# A computational search of crystals of space group P-6m2 for a specified elastic constant C11

This search targets an elastic constant C11 of 526 GPa, within 10 GPa, among 13 crystals of space group P-6m2. Each candidate is calculated separately with MACE-MPA-0 in MACE.

The candidates and their mean nearest-neighbour distance, as obtained in earlier calculations, are:

| candidate | mean nearest-neighbour distance (Å) |
|---|---|
| Nb4CrN5 | 2.200 |
| Al9Ni | 2.718 |
| LiZn7 | 2.729 |
| Ag2SnPbO4 | 2.218 |
| Mn6PtIr | 2.494 |
| ScAl2Sb3 | 2.856 |
| Ba2Zr2Te3Se3 | 2.986 |
| ScCo4Si | 2.425 |
| Nb6AlSiC4 | 2.302 |
| Al3Cu3Ir2 | 2.486 |
| NiPd2RuGe2 | 2.517 |
| In2Ni3Au | 2.615 |
| Ti4AlCdC2 | 2.321 |

Guided by earlier results for crystals of space group P-6m2, in which the elastic constant C11 is mostly lower where the mean nearest-neighbour distance is larger, the search proceeds accordingly.

1. First, Nb6AlSiC4 is calculated, yielding 357 GPa.
2. The result falls short of the target. We turn to Nb4CrN5, whose mean nearest-neighbour distance is smaller at 2.200 Å, and obtain 532 GPa.

The search concludes with this crystal, which matches the target.